The question is which pressure gives SrZrO3 (cubic perovskite) a lattice parameter a of 4.100 Å, with a tolerance of 0.002 Å. Runs with PBEsol in CP2K 2026.2 settle it. The setting must come from the list 0, 1.5, 3 and 6 GPa, as these are the only values at which a run is possible.

We begin at 0 GPa and obtain 4.148 Å.
So far the value is too high. Given that pressure usually shortens the lattice parameters, the search turns to 1.5 GPa, where the calculation yields 4.135 Å.
From a linear estimate through the last two points, the target lies at about 5.5 GPa. At 6 GPa, the closest available setting, the calculation gives 4.100 Å.
This lies within the tolerance, and the search ends after three runs.